## Picking a candidate from films with (100) faces that contain oxygen by electron affinity

Among 8 films with (100) faces that contain oxygen, we want one whose electron affinity is 6.07 eV, within 0.20 eV. The electron affinity is calculated for each candidate in turn, with r2SCAN in GPAW 26.7.0. The crystal structures had been relaxed beforehand with PBEsol. Earlier calculations give the following band gap for each candidate.

```
candidate     crystal structure                   film  band gap (eV)
ZrO2(100)                     –  7 Å, O at the surface           3.96
HfO2(100)              P4_2/nmc                 10.7 Å           4.29
GeO2(100)                rutile                 11.1 Å           2.67
TiGeO4(100)                Cmmm                  9.6 Å           1.53
HfTiO4(100)               I-4m2                  7.8 Å           3.50
NbCrO4(100)               I-4m2                  7.7 Å           1.12
Ga2O3(100)                 C2/m                 17.9 Å           2.91
MgAs2O6(100)           P4_2/mnm                  8.9 Å           2.29
```

Among films with (100) faces that contain oxygen, those with a larger band gap mostly have a smaller electron affinity, judging by earlier results. That shapes which candidate we try.

1. The first candidate is ZrO2(100), and its electron affinity comes out at 2.16 eV.
2. We fell short, so the next pick has a smaller band gap. That is TiGeO4(100), with 1.53 eV, giving 6.34 eV.
3. That is too high, so we move to a crystal with a larger band gap: GeO2(100), at 2.67 eV. It gives 6.16 eV.

This crystal fits the requirement, which wraps up the search after three runs.